**Identifying, among crystals of space group Cmc2_1, a crystal with a given band gap**

Which of 10 crystals of space group Cmc2_1 comes to a band gap of 2.27 eV, within 0.20 eV, was determined through successive PBE0@PBE calculations in GPAW 26.7.0, one candidate per run. The underlying structures are those obtained from an earlier relaxation with r2SCAN. For all candidates, the mean atomic mass is known beforehand, as shown below.

```
candidate	mean atomic mass (u)
Na2GeS3	35.80
TaAlO4	45.32
LaTaO4	63.98
Mg3Hf2O7	45.16
Li2SiO3	14.99
Ag2GeS3	64.09
ZrGeTe4	112.38
Li2GeS3	30.45
LiSi2N3	17.52
Ge2N2O	37.85
```

Among crystals of space group Cmc2_1, a higher mean atomic mass has in earlier results mostly gone with a smaller band gap, which served as a guide in choosing the next candidate.

The first candidate is TaAlO4, whose band gap comes out as 5.81 eV. As the value is above the target, ZrGeTe4 is chosen next for its higher mean atomic mass of 112.38 u, and it gives 1.58 eV. Too low a value calls for a lower mean atomic mass, so Ag2GeS3, with 64.09 u, follows and gives 2.37 eV. This crystal is therefore the one that was sought, and the search ended there.